**Protocol: the biaxial strain in the (001) plane needed for a target mean nearest-neighbour distance of WP2 (Cmc2_1)**

Aim: the biaxial strain in the (001) plane that brings the mean nearest-neighbour distance of WP2 (Cmc2_1) to 2.279 Å, within 0.001 Å. Method: r2SCAN+SOC in the unnamed plane-wave code. The set of settings I can compute is fixed to -2, -1, 0, +1 and +2 %, and no other setting can be checked.

The first run, at -2 %, gives 2.251 Å. So far the value is too low. It is known that stretching a crystal usually moves its atoms apart. I therefore choose 0 % as the next setting and obtain 2.268 Å. I estimate the target at about +1.3 % with a straight line through the previous two runs. Running at +1 %, the nearest setting, I obtain 2.275 Å. From a straight line through the last two results, I expect the target near +1.6 %. At +2 %, the nearest setting I can use, the result is 2.279 Å. That meets the target of 2.279 Å within the tolerance, and the search ends after four runs.

I list the complete sequence of runs below, in the order in which I performed them.

| strain (%) | mean nearest-neighbour distance (Å) |
|---|---|
| -2 | 2.251 |
| 0 | 2.268 |
| 1 | 2.275 |
| 2 | 2.279 |